In this section I look among 11 films that contain molybdenum for one whose surface energy is 2.77 J/m², to within 0.08 J/m². Each candidate was calculated in turn with PBEsol, using VASP 6.6.1.

The table below gives the mean nearest-neighbour distance for each candidate, as obtained in earlier calculations.

```
candidate       crystal structure    film  mean nearest-neighbour distance (Å)
Al12Mo(001)                  Im-3   3.8 Å                               2.6684
WMo3(100)                    C2/m   4.4 Å                               2.5520
W3Mo2(010)                   Fmmm   4.4 Å                               2.5651
LiMoC2(11-20)                R-3m   6.1 Å                               1.9778
TiRuMo2N2(100)               Imm2   6.3 Å                               2.0474
W2MoSi6(100)                 C2/m  11.7 Å                               2.5510
TiMoN2O2(001)                C2/m   6.3 Å                               1.8283
Nb3MoCN2(100)                I4mm   8.7 Å                               2.1026
WMo(001)                     Pmmm  15.6 Å                               2.6781
ZrAlMoN3(110)                I4mm   6.5 Å                               2.0263
Ti2Mo2CN(100)               I-4m2   6.3 Å                               2.0044
```

Earlier results for films that contain molybdenum show that those with a larger mean nearest-neighbour distance mostly have a higher surface energy. I use this to guide the choice of the next candidate. For Nb3MoCN2(100), the first candidate, I obtain 1.66 J/m². As the value is too low, I went on to W2MoSi6(100), whose mean nearest-neighbour distance of 2.5510 Å is larger. The calculation gives 2.76 J/m². I stop here, since this crystal meets the target of 2.77 J/m².